### Target band gap for TaNb2AsO10 (Pm): search over pressure

Using VASP with PBEsol, we vary the pressure for TaNb2AsO10 (Pm) until its band gap comes to 0.302 eV, within 0.010 eV. Calculations can be done at 0, 4, 8, 12 and 16 GPa only, which sets the resolution of the answer.

At 0 GPa, the first result is 0.185 eV. Run one was made at the edge of the available settings. Its value was too low, which leaves settings on one side only. Setting 8 GPa comes next and gives 0.303 eV. This is within the tolerance, so the search stops here.